# Searching crystals that contain barium for a given density of states near the Fermi level

Question: which of 8 crystals that contain barium has a density of states near the Fermi level of 0.339 states/eV per atom, within 0.030 states/eV per atom? The density of states near the Fermi level is calculated with PBEsol in GPAW, one candidate at a time.

Known mean nearest-neighbour distances of the candidates, from earlier calculations:

| candidate | mean nearest-neighbour distance (Å) |
|---|---|
| Ba2CdHgO4 (P4/mmm) | 2.23 |
| BaAg2Pb (R-3m) | 3.01 |
| Ba2Hf2P3F3 (P-6m2) | 2.53 |
| Ba3Sr (Fm-3m) | 4.19 |
| BaNa2BrN (P4/mmm) | 2.65 |
| BaHfGe2Cl (Cc) | 2.69 |
| Ba2CdPtC6 (Fm-3m) | 2.26 |
| BaIn2AgIr (I4mm) | 2.85 |

Guide: among crystals that contain barium, earlier results link a larger mean nearest-neighbour distance with a higher density of states near the Fermi level in most cases.

Starting with BaIn2AgIr, the calculation gives 0.587 states/eV per atom. Since the value is too high, the next candidate has a smaller mean nearest-neighbour distance: Ba2Hf2P3F3, with 2.53 Å. Result: 0.284 states/eV per atom. Drawing a straight line through the last two results gives a mean nearest-neighbour distance of about 2.59 Å. The closest remaining crystal is BaNa2BrN, at 2.65 Å, with 0.326 states/eV per atom. With this result the target 0.339 states/eV per atom is met, and this crystal is the answer.